Zn3CdHgSe5 (Imm2): finding the biaxial strain in the (001) plane that gives the wanted density

We look for the biaxial strain in the (001) plane at which the density of Zn3CdHgSe5 (Imm2) reaches 5.92 g/cm³, within 0.01 g/cm³, and answer this with MACE-MPA-0+D3(BJ) calculations in MACE 0.3.16. At present the workflow accepts just the settings 0, +1, +2 and +3 %.

At +3 %, the first calculation yields 5.86 g/cm³. The result so far is too low. Since stretching a crystal usually lowers its density, the search moves to +2 %, which gives 5.89 g/cm³.

A linear estimate from the last two runs puts the target near +1.0 %. We run the nearest available setting, +1 %, and get 5.92 g/cm³. That meets the tolerance, and the search for 5.92 g/cm³ ends here.

We list the runs from this report in the table below, keeping the order in which they were made.

```
strain (%)  density (g/cm³)
3                      5.86
2                      5.89
1                      5.92
```